For W3MoO12 (P4), we look for the biaxial strain in the (100) plane that brings the density to 6.517 g/cm³, within 0.020 g/cm³. Each setting is calculated with PET-MAD-S 1.6, using UPET. The calculations are limited to -3.6, -2.4, -1.2 and 0 %, and no other settings are possible.

At 0 % the result is 6.386 g/cm³.

The value so far is too low. Since stretching a crystal usually lowers its density, the next setting should lie on the side that corrects this, so the next run uses −1.2 %. It gives 6.515 g/cm³. That is close enough to the target 6.517 g/cm³, and the search ends after two runs.